**A search over crystals of space group Cm for a given bulk modulus**

The task is to pick out, from 12 crystals of space group Cm, a crystal whose bulk modulus is 96 GPa within 5 GPa. Each candidate is calculated in turn with SevenNet-0+D3(BJ), using SevenNet.

For reference, these are the formation energies of the candidates, known from earlier calculations:

```
candidate    formation energy (eV/atom)
MgZnSiO4                         −2.327
MgCdHgO3                         −1.326
Mn2Cd2Te3Se                      −0.272
Sc2SiGeO7                        −2.954
TaIn2SbO8                        −1.887
ZnBe5O6                          −2.524
HgCdTe2                          −0.231
ZnCdTe2                          −0.376
GaIn3TeSe3                       −0.455
In6Se5S                          −0.515
W2MoSe3S3                        −0.846
Mg2ZrTi3O10                      −3.089
```

The choice was guided by earlier results for crystals of space group Cm, where those with a higher formation energy mostly had a lower bulk modulus.

First came W2MoSe3S3. Its bulk modulus came out at 59 GPa. The value is too low, so the next choice was MgCdHgO3, whose formation energy is lower at −1.326 eV/atom. It came out at 98 GPa. That matches the target of 96 GPa within the tolerance, so this is the crystal I was looking for. It took two runs to find it.